Search over strain along [110] under uniaxial stress for a given transverse strain in ZnSe (zinc blende)

For ZnSe (zinc blende), the strain along [110] under uniaxial stress that gives a transverse strain of 0.7 %, within 0.1 %, is sought here with PBE in CP2K. The accessible settings are limited to -2.4, -1.2, +1.2 and +2.4 %, and no intermediate values can be run.

At +2.4 %, the first run gives -0.7 %. So far the result is too low, and a crystal that is stretched in one direction usually shrinks across it. This points to +1.2 % as the next setting, which yields -0.3 %.

This moved toward the target without reaching it, so -1.2 % is tried next and gives 0.3 %. Next, a linear estimate through the last two runs gives about -2.8 %, so the run is made at -2.4 %, the nearest available. It gives 0.7 %. This is within the tolerance of the target, and the search ends.